Finding the biaxial strain in the (100) plane that gives GeSnS4 (I-4) a desired volume per atom

The question here is at which biaxial strain in the (100) plane the volume per atom of GeSnS4 (I-4) reaches 27.1 Å³, within 0.1 Å³. Calculations with HSE06 in the unnamed plane-wave code are used to answer it. Calculations are available only at the following settings: 0, +1.5, +3 and +4.5 %.

A first calculation at +3 % yields 28.4 Å³.

With the result too high, we can rely on a simple physical fact: stretching a crystal usually gives it more volume. The setting that this suggests next is 0 %, and it gives 27.1 Å³.

This is close enough to 27.1 Å³ to end the search, which took two runs in total.